This section follows a search for the strain along [0001] under uniaxial stress that gives AlFeBi2O6 (R3) a density of 8.267 g/cm³, within 0.020 g/cm³, the density being calculated with PBEsol in VASP. The search is confined to the settings -3, -1.5, 0, +1.5 and +3 %, since these are the only ones at which a run can be made.

Starting at 0 %, one obtains 8.451 g/cm³. It is known that stretching a crystal usually lowers its density. With the current value too high, this fixes the side on which the search must continue, and the run with +1.5 % returned 8.362 g/cm³. A straight line through the last two runs reaches the target at about +3.1 %. The nearest available setting is +3 %, which gives 8.272 g/cm³. The value is within the tolerance, so the search stops at this point.